### Matching a required minimum direct gap within a set of crystals of three elements

Calculations with optB88-vdW in Quantum ESPRESSO are used to find which of 10 crystals of three elements has a minimum direct gap of 0.959 eV, within 0.060 eV. They are made for one candidate at a time. Before these calculations were made, the structures were relaxed with rev-vdW-DF2, a different method. Before any calculation, we have the mean atomic mass of each candidate, as listed below.

```
candidate  structure  mean atomic mass (u)
MoTeSe         P-6m2                   101
Pb2SeS        P4/nmm                   131
BSbN2          P-3m1                    40
Y2Ge2Te5       P-3m1                   107
WMo3Te8         Pmm2                   124
GeSn3O4         C2/m                    62
Lu2Ge2Te5      P-3m1                   126
Ge2BrN        Pmn2_1                    60
Ge2SeS        Pmc2_1                    64
Ge2SeS        Pmn2_1                    64
```

In earlier results for crystals of three elements, the crystals whose mean atomic mass is higher mostly have a minimum direct gap that is smaller. This trend guides the choice.

1. The search starts with GeSn3O4. Its minimum direct gap is 2.016 eV.
2. To bring the value down, we move to a higher mean atomic mass and take WMo3Te8, at 124 u. The calculation gives 0.794 eV.
3. A straight line through the last two results puts the target at a mean atomic mass of about 116 u. Of the remaining candidates, Y2Ge2Te5 comes nearest, at 107 u, and it gives 0.978 eV.

Its result lies within the tolerance of the target, so this is the crystal sought, found after three runs.